At what pressure does the mean nearest-neighbour distance of HfAl (Cmcm) come to 2.6326 Å, within 0.0060 Å? Calculations with r2SCAN in VASP will settle this. It is worth stating the constraint explicitly: the only settings available for runs are 0, 5, 10, 15 and 20 GPa.

A first run at 0 GPa yields 2.7407 Å. The value so far is too high. Since pressure usually brings the atoms closer together, the next setting should lie on the side this indicates, and so we take 10 GPa, which gives 2.6787 Å. We are closer, though not yet there. Continuing to 20 GPa, we find 2.6303 Å. That lies within the tolerance of the target, so the search ends here. Between the runs, by interpolation, precisely 2.6326 Å corresponds to about 19.52 GPa.